Problem: find the biaxial strain in the (001) plane for which the density of Ba2PdO3 (Immm) is 6.64 g/cm³, within 0.02 g/cm³. Method: calculations with r2SCAN, carried out in VASP 6.6.1. Only the settings -1.5, 0, +1.5 and +3 % are available for the runs, so the answer has to be one of these.

At 0 %, the first calculation gives 6.78 g/cm³.

The value so far is too high. Since stretching a crystal usually lowers its density, the next setting to try is +1.5 %, which gives 6.64 g/cm³. No more runs are needed, since this result is within the tolerance of the target.